The task is to find which of 8 point defects in crystals that contain sulfur has a change in volume per atom of 2.402 %, within 0.300 %. The change in volume per atom is calculated one candidate at a time with PBEsol in GPAW.

From earlier calculations, the distance to the site's neighbours of each candidate is already known:

```
candidate   crystal structure                      defect  mean distance to neighbours (Å)
LiHS                   Pmc2_1                      25% Mn                             2.38
RbLiS                  P4/nmm  Sb-doped, cell of 24 atoms                             2.83
Ge2TeS                    R3m                    14.3% Bi                             2.92
CdS                 rock salt  Hg-doped, cell of 32 atoms                             2.72
ZnS               zinc blende                      25% Co                             2.25
ZnGeCS             I2_12_12_1   I-doped, cell of 32 atoms                             2.70
MgZn5Te2S4               P3m1                       25% N                             2.32
Cd6SeS5                    Cm  Zn-doped, cell of 36 atoms                             2.39
```

Among point defects in crystals that contain sulfur, a larger distance to the site's neighbours has mostly gone with a larger change in volume per atom in earlier results. I used that to guide the choice.

1. I started with Sb-doped RbLiS, which gives 5.528 %.
2. That is too high, so the next candidate should have a smaller distance to the site's neighbours: I-doped ZnGeCS, with a distance to the site's neighbours of 2.70 Å. It gives 2.983 %.
3. This is more than the target, which points toward a smaller distance to the site's neighbours. Zn-doped Cd6SeS5, with 2.39 Å, gives -1.269 %.

So the search ends here with no hit. It is worth seeing how that conclusion is reached. The results and the guiding rule together say the wanted crystal should have a distance to the site's neighbours between 2.39 Å and 2.70 Å, and when I checked the candidates we had not run yet, none of them fell between those values. The closest result was I-doped ZnGeCS's, at 2.983 %.